### Finding the strain along [001] under uniaxial stress that gives Mn3W3B4 (Amm2) a chosen mean nearest-neighbour distance

The aim is to set the strain along [001] under uniaxial stress so that Mn3W3B4 (Amm2) reaches a mean nearest-neighbour distance of 2.1101 Å, to within 0.0010 Å. Calculations with PBEsol in GPAW 26.7.0 are used for this. Bear in mind that the runs are limited to 0, +1, +2 and +3 %.

At 0 %, the starting point, the value is 2.0904 Å. The current value is too low. It is known that stretching a crystal usually moves its atoms apart. This points towards +1 %, which gives 2.0962 Å. From the last two runs, a linear estimate gives roughly +3.4 %. The closest setting we can use is +3 %. There the value is 2.1095 Å. This is within the tolerance, so the search ends.